# Finding a target mean nearest-neighbour distance among crystals of space group R-3m

I looked among 14 crystals of space group R-3m for a mean nearest-neighbour distance of 1.8852 Å, within 0.0400 Å. The mean nearest-neighbour distance was calculated for one candidate after another, with PET-MAD-S 1.6+D3(BJ) in UPET 0.3.1. The table below gives the known mean atomic mass of every candidate.

```
candidate,mean atomic mass (u)
B6As,20.0
SnS2,60.9
Li2NbCo3O8,29.4
MgTe,76.0
Y2ScInN4,49.2
Bi2TeSe2,140.7
YInN2,57.9
BTe,69.2
ZnGeN2,41.5
LiAsBr4,66.9
AgBiO2,87.2
CsYF4,49.6
Zr3Si3N8,33.6
La4HfTi3O14,50.1
```

Among crystals of space group R-3m, earlier results show that those with a higher mean atomic mass mostly have a larger mean nearest-neighbour distance. I used this to guide the choice.

For the first candidate, B6As, the mean nearest-neighbour distance is 1.7756 Å.

The result lies below the target, so the next candidate was Li2NbCo3O8, with a higher mean atomic mass of 29.4 u. Its result is 1.9049 Å.

This crystal is the one I was looking for.